The aim is a formation energy of -3.216 eV/atom, within 0.080 eV/atom, among 12 crystals that contain titanium. Each candidate gets its own PBE+rVV10L calculation in VASP. Below, each candidate with its mean atomic mass, which is known beforehand.

| candidate | structure | mean atomic mass (u) |
|---|---|---|
| TiNbC2 | P4/mmm | 41.20 |
| Ti2SeS3 | P3m1 | 45.15 |
| Sr2ZrTiO6 | P4mm | 41.03 |
| TiSnSe4 | Imma | 80.41 |
| TiTeO | P3m1 | 63.82 |
| TiSn2Te6 | P-3m1 | 116.77 |
| TiWTe2Se2 | P3m1 | 107.47 |
| ZrTiSe4 | Imma | 75.83 |
| TiSn2Se6 | P-3m1 | 84.35 |
| Ti2N2O | Cmc2_1 | 27.95 |
| TiCu4S4 | I-42m | 47.81 |
| Sr2TiRuO6 | I4/m | 42.02 |

Earlier results for crystals that contain titanium show that those with a higher mean atomic mass mostly have a higher formation energy. This guides the choice among the candidates.

A first calculation on TiSnSe4 returns -0.682 eV/atom.

The result lies above the target, so the search moves to a lower mean atomic mass. Sr2ZrTiO6, at 41.03 u, gives -3.271 eV/atom.

That matches the target within tolerance, and the search ends with this crystal.